Minimum optical phonon frequency as a criterion for choosing among crystals of space group P4/mmm that contain silver

For 8 crystals of space group P4/mmm that contain silver, the minimum optical phonon frequency is not yet known. The crystal that reaches 75.5 cm⁻¹, within 0.9 cm⁻¹, is located by calculating the candidates successively with HSE06 in the unnamed code. Listed below is the bulk modulus of each candidate, as found in earlier calculations.

| candidate | bulk modulus (GPa) |
|---|---|
| La2CuAg | 50.39 |
| InAg2Au | 94.46 |
| In5Ag | 43.24 |
| Al3NiAg2 | 109.40 |
| Al4Ni3Ag | 150.79 |
| Cu5Ag | 117.18 |
| Y3Zn2Ag | 63.27 |
| TiAlAg2 | 104.60 |

Earlier results for crystals of space group P4/mmm that contain silver show that those with a higher bulk modulus mostly have a higher minimum optical phonon frequency. This guides the choice of candidates.

The first calculation concerns Cu5Ag, and the result is 78.2 cm⁻¹. As the result exceeds the target, the next candidate should have a lower bulk modulus. TiAlAg2, with 104.60 GPa, gives 85.8 cm⁻¹. For TiAlAg2, the value departs from the target rather than approaching it, which shows that the bulk modulus is not all that matters. The search goes on. Since the value is too high, Y3Zn2Ag is calculated next, its bulk modulus (63.27 GPa) being lower. The result is 75.1 cm⁻¹. This crystal therefore meets the requirement, and the search ends.